The target is an in-plane stress of −3.5 GPa for Y3Sc2InN6 (Cm), with an accepted deviation of 0.7 GPa. The required biaxial strain in the (001) plane is found from a series of SevenNet-l3i5 calculations in SevenNet. The available settings are limited to -2, -1, +1 and +2 %, and no runs are possible at other values.

A first calculation at +1 % yields 3.3 GPa.

Because more stretching needs more tensile stress and the current value is too high, −2 % is chosen for the next run. It yields −7.1 GPa.

From a linear estimate based on the last two results, the target is expected near −1.0 %. The closest setting that can be used is −1 %, where −3.5 GPa is obtained.

The target is thereby met within the tolerance, so no further runs are made.